At what strain along [001] under uniaxial stress does the volume per atom of Rh (fcc) reach 13.62 Å³, to within 0.01 Å³? We answer this with calculations using r2SCAN in the unnamed code. The setting cannot be varied freely here, because results can be obtained at -3, -2, -1 and 0 % and at no other values.

A first calculation at 0 % yields 13.72 Å³. At this stage the value is too high. It is known that stretching a crystal usually gives it more volume, and so the setting -2 % should bring the value closer to the target. The run gives 13.62 Å³. That is close enough to 13.62 Å³ to meet the tolerance, and the search is therefore finished.